## Dependence of the gap between filled and empty levels of ZnSiO3 (Imm2) on share of O replaced by N

The aim is to find the share of O replaced by N at which the gap between filled and empty levels of ZnSiO3 (Imm2) reaches 2.388 eV, within 0.400 eV. This is determined with r2SCAN calculations in the unnamed plane-wave code. Runs are available at 0, 5.56, 8.33 and 16.67 % and at no intermediate or further settings.

The run at 8.33 % is the first and gives 1.129 eV. The first value is under the target. To find which way to go, 0 % is tried next, which gives 3.257 eV. From the last two runs, a linear estimate gives roughly 3.4 %. The next run is therefore at 5.56 %, the nearest possible setting, and gives 1.264 eV. No available setting meets the target. The neighbouring settings 0 % and 5.56 % give results on either side of 2.388 eV, both outside the tolerance. 0 % comes closest with 3.257 eV, and linear interpolation places the target at about 2.4 %.